We have 14 crystals of space group C2/m that contain molybdenum. We look for one with a shear modulus of 101 GPa, within 6 GPa. Each candidate is calculated separately with PET-MAD-S 1.6, using UPET 0.3.1.

Start with what is known. Earlier calculations give the following mean nearest-neighbour distances for the candidates.

| candidate | mean nearest-neighbour distance (Å) |
|---|---|
| WMo3N4 | 2.1568 |
| Ta2WMo2 | 2.7612 |
| W6Mo | 2.7406 |
| WMo6 | 2.7333 |
| Nb3Mo4 | 2.7529 |
| Ta2Nb2Mo2C3 | 2.1525 |
| TaMo5N6 | 2.1747 |
| WMoB8 | 1.8716 |
| Ti4MoN5 | 2.1012 |
| WMoSi4 | 2.5797 |
| HfMo2N3 | 2.1840 |
| Ti2MoSnS8 | 2.4388 |
| Nb3Mo5 | 2.7511 |
| HfTiMo2S8 | 2.4354 |

To choose, we look at earlier results for crystals of space group C2/m that contain molybdenum. There, a lower shear modulus mostly goes with a larger mean nearest-neighbour distance.

1. For Ti2MoSnS8, the first candidate, we get 29 GPa.
2. The value falls short of the target. Next is Ta2Nb2Mo2C3, with a smaller mean nearest-neighbour distance, namely 2.1525 Å. The calculation gives 100 GPa.

This is the crystal sought. We found it after two runs.